Here it is shown how one of 10 crystals of space group I-4m2 can be found with a minimum optical phonon frequency within 4 cm⁻¹ of 85 cm⁻¹. Each calculation is made with PBE in VASP and covers a single candidate. The table below gives the bulk modulus for each candidate, as obtained in earlier calculations.

| candidate | bulk modulus (GPa) |
|---|---|
| YNbSi2O8 | 191.00 |
| ScSnSe2I | 36.94 |
| Al2TlP3 | 69.68 |
| ScNbSi2O8 | 207.32 |
| Al4GaP5 | 81.52 |
| Ga3BiP2 | 57.09 |
| In3Sb2P | 42.40 |
| Hg3TeS2 | 44.47 |
| LaNbSi2O8 | 168.17 |
| Cd4HgS5 | 53.25 |

The choice of candidates can be guided by earlier results for crystals of space group I-4m2. In those, the minimum optical phonon frequency was mostly higher when the bulk modulus was higher.

The search is started with Al2TlP3. Its minimum optical phonon frequency comes out as 64 cm⁻¹. The result lies below the target. For this reason LaNbSi2O8 is taken next, as its bulk modulus is higher (168.17 GPa). A value of 96 cm⁻¹ is obtained. A lower bulk modulus should bring the value down, so Al4GaP5 is chosen, with 81.52 GPa. Its result is 87 cm⁻¹. The crystal that was sought has thus been found.